Using r2SCAN in VASP 6.6.1, we calculate the maximum zone-centre phonon frequency without LO shift of 11 crystals that contain calcium one by one until a value of 718.2 cm⁻¹, within 20.0 cm⁻¹, is found.

The following table lists the volume per atom of the candidates, taken from earlier calculations.

```json
[
  {"candidate": "Ca2MgSbN", "structure": "P4/mmm", "volume per atom (Å³)": 20.764},
  {"candidate": "CaMgSi", "structure": "Pnma", "volume per atom (Å³)": 22.782},
  {"candidate": "CaMn2Sb2", "structure": "P-3m1", "volume per atom (Å³)": 26.479},
  {"candidate": "CaLaAlO4", "structure": "I4mm", "volume per atom (Å³)": 12.074},
  {"candidate": "CaAl2Si2", "structure": "P-3m1", "volume per atom (Å³)": 21.070},
  {"candidate": "CaMoO3", "structure": "cubic perovskite", "volume per atom (Å³)": 12.172},
  {"candidate": "Ca3SnO", "structure": "Pm-3m", "volume per atom (Å³)": 22.518},
  {"candidate": "CaSiAs2", "structure": "I-42d", "volume per atom (Å³)": 24.180},
  {"candidate": "Ca2AuAs", "structure": "Heusler", "volume per atom (Å³)": 23.620},
  {"candidate": "CaAlGe", "structure": "P-6m2", "volume per atom (Å³)": 22.893},
  {"candidate": "CaY", "structure": "CsCl type", "volume per atom (Å³)": 36.302}
]
```

The choice of candidates follows a trend from earlier results for crystals that contain calcium: a larger volume per atom mostly comes with a lower maximum zone-centre phonon frequency without LO shift.

1. CaSiAs2 is calculated first and gives a maximum zone-centre phonon frequency without LO shift of 414.0 cm⁻¹.
2. Since the result falls short of the target, the next candidate has a smaller volume per atom. This is CaMoO3 (12.172 Å³), which gives 682.1 cm⁻¹.
3. The value is too low. We therefore turn to CaLaAlO4, whose volume per atom is smaller at 12.074 Å³, and obtain 728.7 cm⁻¹.

With a result matching 718.2 cm⁻¹, this crystal is the one sought, identified after three runs.